### Search over the biaxial strain in the (001) plane for a target density of Al5GaN6 (Cm)

At which biaxial strain in the (001) plane does the density of Al5GaN6 (Cm) come to 3.73 g/cm³, within 0.01 g/cm³? This is determined with PET-MAD-S 1.6 in UPET 0.3.1. No settings other than -2, -1, 0, +1 and +2 % were considered in the runs.

A first run at 0 % gives 3.78 g/cm³. The result is too high, and stretching a crystal usually lowers its density. The next setting is therefore +2 %, for which 3.68 g/cm³ is obtained. Linear estimation from the last two results gives about +1.0 %. At +1 %, the nearest setting available, 3.73 g/cm³ is obtained. With this, the tolerance is satisfied. In total, three runs were made.

The runs are summarised in the following table, in the order in which they were carried out.

```
strain (%)  density (g/cm³)
0                      3.78
2                      3.68
1                      3.73
```